This section describes a search over 13 crystals of space group P4/nmm. The target is an elastic constant C11 of 128.4 GPa, with a tolerance of 10.0 GPa, and each elastic constant C11 is computed with MACE-MPA-0 in MACE 0.3.16, one candidate at a time.

We start from results that are already available. Earlier calculations give the following values of mean nearest-neighbour distance for the candidates.

```
candidate  mean nearest-neighbour distance (Å)
TaNbN                                   2.1884
ZrNbCN                                  2.2069
ZrSiO                                   2.2878
Cu2Ag3                                  2.7173
EuPdRuAs2                               2.6732
ScInN2                                  2.2438
TiWSi4                                  2.6080
MnWAs                                   2.4806
PdIrGe                                  2.4261
ZrSiS                                   2.6182
CaGa2CdPd                               2.7330
TiNiGe                                  2.4941
ZrSiSe                                  2.7082
```

In crystals of space group P4/nmm, as earlier results show, the elastic constant C11 mostly decreases as the mean nearest-neighbour distance becomes larger. This served as our guide in the search.

1. Our first candidate, CaGa2CdPd, gives an elastic constant C11 of 62.1 GPa.
2. The last result falls short, so we go to ZrSiS, where the mean nearest-neighbour distance is smaller (2.6182 Å). The calculation gives 287.0 GPa.
3. A linear estimate from the last two results gives a mean nearest-neighbour distance of about 2.6992 Å. The closest remaining candidate is ZrSiSe, at 2.7082 Å. It gives 247.2 GPa.
4. Since the value is too high, the next choice is Cu2Ag3, with a larger mean nearest-neighbour distance of 2.7173 Å. Its result is 122.4 GPa.

This is the crystal we were looking for, so the search ends here.